**Films with (11-20) faces: selection by ionisation energy**

The aim is to find, among 13 films with (11-20) faces, one with an ionisation energy of 6.13 eV within 0.10 eV. Candidates are calculated one at a time with PBE+D3(BJ) in CP2K 2026.2. Before these calculations, the structures were relaxed with PBE, which is not the method used here.

From earlier calculations, the candidates have the following values of band gap.

```
candidate           crystal structure    film  band gap (eV)
GaAlAs2(11-20)                    R3m   6.1 Å            0.3
AlIn2As3(11-20)                  P3m1   8.5 Å            1.1
KSbO3(11-20)                      R-3  11.0 Å            2.2
Sr2NF(11-20)                     R-3m   7.6 Å            0.6
GeSn4C3(11-20)                    R3m   7.5 Å            0.4
CuInS2(11-20)                    P3m1   3.9 Å            1.1
In2AsP(11-20)                     R3m   6.4 Å            0.6
In2BSb2P(11-20)                  P3m1   8.4 Å            0.3
Al2Ga3As3P2(11-20)                R3m   8.0 Å            1.1
GaIn2SbAs2(11-20)                P3m1   6.6 Å            0.4
K2Ge2CS(11-20)                   P3m1   7.0 Å            0.4
ZnHgS2(11-20)                     R3m   6.0 Å            1.5
GaInSb2(11-20)                    R3m   9.1 Å            0.6
```

Within films with (11-20) faces, earlier data show that crystals with a larger band gap mostly also have a higher ionisation energy. This is used to direct the search.

1. Starting with GaInSb2(11-20), the result is 4.59 eV.
2. Since the result is too low, CuInS2(11-20) is chosen next for its larger band gap of 1.1 eV. The result is 5.18 eV.
3. This is too low, so a crystal with a larger band gap is taken next: ZnHgS2(11-20), whose band gap is 1.5 eV. It gives 5.93 eV.
4. The value lies below the target. The next candidate has a larger band gap: KSbO3(11-20), at 2.2 eV, which gives 6.12 eV.

This lies within the tolerance of the target, and the crystal is the one looked for. The search ends after four runs.